The biaxial strain in the (010) plane at which the strain normal to the plane of PtIr7 (Cmmm) attains −0.8 %, to within 0.2 %, is to be determined. For this purpose, calculations are carried out with PET-OMAD-S using UPET. The settings open to calculation are restricted to -2.4, -1.2, +1.2 and +2.4 %.

A value of 1.9 % results from the first run, at −2.4 %. Because the current result is too high and a crystal that is stretched in a plane usually gets thinner across it, the search proceeds to −1.2 %. The value found there is 1.0 %.

A straight line drawn through the last two points meets the target at about +1.2 %. The next run is carried out at the nearest available setting, +1.2 %, with the result −0.8 %. With this result the target of −0.8 % is reached within the tolerance, and the search is ended.